Which strain along [11-20] under uniaxial stress gives HfSnS4 (P-3m1) a volume per atom of 22.738 Å³, within 0.020 Å³? We address this with rev-vdW-DF2 calculations in VASP. Calculations are available only at -1.6, -0.8, 0, +0.8 and +1.6 %.

Our first run uses −1.6 % and returns 22.271 Å³. The result to date is too low. The next step follows from the fact that stretching a crystal usually gives it more volume. Setting −0.8 % gives 22.379 Å³. A linear estimate places the target near +1.86 %. The closest available setting is +1.6 %. The run gives 22.744 Å³. The target, 22.738 Å³, is thus met within the tolerance. In total the search took three runs.